The mean nearest-neighbour distance of crystals of three elements: a search for a target value

Calculations with PBE in CP2K are used to identify which of 10 crystals of three elements reaches a mean nearest-neighbour distance of 2.3844 Å, within 0.0300 Å, by taking the candidates one at a time. The mean atomic mass is already known for every candidate, and the table below lists it.

| candidate | mean atomic mass (u) |
|---|---|
| CoRu3Si8 (R-3m) | 49 |
| Ta4Al11Rh (C222) | 70 |
| FePtB (Fmmm) | 87 |
| Zn2CdS3 (P3m1) | 57 |
| TaW5N6 (C2/m) | 99 |
| CdAl2O4 (spinel) | 33 |
| ZrVC2 (R-3m) | 42 |
| Nb2CoCu (Pm) | 77 |
| GeCO4 (C2) | 25 |
| TaNbP2 (P-6) | 84 |

For crystals of three elements, earlier results suggest that the mean atomic mass and the mean nearest-neighbour distance tend to rise together: a higher mean atomic mass mostly comes with a larger mean nearest-neighbour distance. This guides the choice of candidates.

1. We start with Ta4Al11Rh, for which the calculation gives 2.7062 Å.
2. Since the value lies above the target, we turn to a crystal with a lower mean atomic mass, namely CoRu3Si8 with 49 u, and obtain 2.3945 Å.

This is within the tolerance around the target of 2.3844 Å, so the crystal sought has been found.